Goal: find the biaxial strain in the (010) plane that brings the minimum direct gap of Si3Ge3N8 (C2) to 2.806 eV within 0.020 eV, using PBEsol calculations in VASP. My runs are limited to -2, -1, 0, +1 and +2 %.

The first run, at 0 %, gives 3.029 eV. This is above the target, but one run alone does not show the trend. The second run, at −1 %, gives 3.107 eV. A linear estimate from the last two points puts the target near +2.9 %. I ran the closest setting, +2 %, and got 2.807 eV. That is within tolerance, so I stopped there.

Below is a summary of each run mentioned so far, kept in the order they were made.

| strain (%) | minimum direct gap (eV) |
|---|---|
| 0 | 3.029 |
| −1 | 3.107 |
| 2 | 2.807 |